For Hf3N4 (I-43d), the share of Hf replaced by Zr is sought at which the volume per atom equals 15.67 Å³ within a tolerance of 0.02 Å³. The calculations are done with PBE in SIESTA 5.4.2. The settings for which runs can be made are limited to 0, 16.7, 66.7, 83.3 and 100 %. Values between or beyond these cannot be calculated.

The search begins at 0 %, where the result is 15.61 Å³. The first run, at the extreme setting, gave a value that was too low, which leaves only one direction open. The run at 66.7 % comes next and yields 15.89 Å³.

Drawing a straight line through the last two points puts the target near 14 %. The next run is therefore made at 16.7 %, the nearest available setting, and gives 15.68 Å³. The result agrees with the target of 15.67 Å³ within the tolerance, so the search is complete after three runs.